This search goes through 13 crystals of space group P4/mmm for an elastic constant C44 of 45 GPa, within 4 GPa. PET-OMAD-S calculations in UPET treat one candidate at a time.

The table lists the mean nearest-neighbour distance of each candidate, taken from earlier calculations.

```
candidate  mean nearest-neighbour distance (Å)
Zr3Pd5                                   2.776
K3I2Br                                   3.564
Ba2NbInO6                                2.179
TiTaW2Mo4                                2.723
HfNb2N3                                  2.168
Al2NiCu                                  2.499
CsSn2PCl6                                2.877
LiLaAg2                                  3.106
TaVC2                                    2.151
TaPd                                     2.787
CaPbTe2                                  3.191
Hf2SN                                    2.413
Al6CuAg                                  2.748
```

For crystals of space group P4/mmm, earlier results link a larger mean nearest-neighbour distance to a lower elastic constant C44 in most cases, which helps pick the next candidate. The first candidate is HfNb2N3, with an elastic constant C44 of 107 GPa. The last result is too high. A larger mean nearest-neighbour distance points to Zr3Pd5 (2.776 Å), which gives 47 GPa. The result lies within the tolerance, so this is the crystal being sought.